Search for a target elastic constant C44 among crystals that contain strontium

Calculations with rigid-ion Morse in LAMMPS, carried out for one candidate at a time, are used to find which of 13 crystals that contain strontium has an elastic constant C44 of 35 GPa within 4 GPa. From earlier calculations, the candidates have the following values of mean nearest-neighbour distance.

```
candidate,structure,mean nearest-neighbour distance (Å)
SrZrAl2O6,P4/mmm,1.99
SrAl2SnO6,P4/mmm,2.01
Sr3TiO5,I4/mcm,2.14
Sr3ZrTi2O9,P-3m1,2.13
Sr2SiO4,I4/mmm,2.06
SrZn3O4,R-3m,2.17
Sr3MgO4,P4/mmm,2.35
SrCaO2,R-3m,2.45
BaSr2ZrTi2O9,P-3m1,2.14
BaSrZr2O6,P4/mmm,2.26
Sr2TiGeO6,Fm-3m,2.08
SrO,NiAs type,2.58
Ba2SrZr3O9,P-3m1,2.26
```

In earlier work on crystals that contain strontium, crystals with a larger mean nearest-neighbour distance were mostly found to have a lower elastic constant C44. The search uses this tendency to select candidates.

The initial calculation, for SrCaO2, yields 71 GPa. As the result exceeds the target, the next candidate has a larger mean nearest-neighbour distance. This is SrO, at 2.58 Å, which gives 38 GPa. The result matches the target of 35 GPa within the tolerance, so this is the crystal that was looked for.